### Setting the density of states near the Fermi level of Zr2TiPdSi4 (Pm) by adjusting the biaxial strain in the (010) plane

For Zr2TiPdSi4 (Pm), I determine with r2SCAN calculations in VASP the biaxial strain in the (010) plane at which the density of states near the Fermi level comes to 0.511 states/eV per atom within 0.002 states/eV per atom. Only the settings -2.4, -1.2, 0, +1.2 and +2.4 % could be computed, so the answer has to be chosen from among them.

I start at 0 % and obtain 0.488 states/eV per atom. This is too low, and a single run does not show which direction to take, so I run a second calculation at +2.4 %. It gives 0.516 states/eV per atom. The runs at 0 % and +2.4 % enclose the target. A run at +1.2 % in between yields 0.510 states/eV per atom. This is close enough to 0.511 states/eV per atom to meet the tolerance, and I stopped there.